We search for the pressure that sets the electron mean free path at 300 K of MoC (WC type) to 25.2 nm within 0.2 nm. Each run uses PBEsol in the unnamed plane-wave code. Calculations are available only at 0, 5, 10, 15 and 20 GPa.

We begin with 0 GPa, which gives 23.3 nm. The opening run, at an extreme setting, returns too low a value. This leaves settings on one side only. With 10 GPa, the result is 25.3 nm. It matches 25.2 nm within the tolerance. The search ends after two runs. Between the runs, interpolation gives about 9.50 GPa for exactly 25.2 nm.